## Finding the share of Te replaced by Se that gives PbTe (rock salt) a wanted volume per atom

We want the volume per atom of PbTe (rock salt) to come to 32.89 Å³, within 0.20 Å³, by changing the share of Te replaced by Se. Calculations with PET-OMAD-S in UPET show when it does. The choice is limited to 0, 25, 50, 75 and 100 %, the only settings at which runs can be made.

At 25 %, the first result is 32.32 Å³.
This is below the target, but one point does not give a direction. A second run at 75 % gives 29.85 Å³.
Wrong direction. Going to the other side, at 0 %, gives 33.39 Å³.
The target 32.89 Å³ falls between the results of the neighbouring settings 0 % and 25 %. Both are outside the tolerance, so no setting succeeds. The nearest is 0 % with 33.39 Å³, and a line through both results crosses the target at roughly 12 %.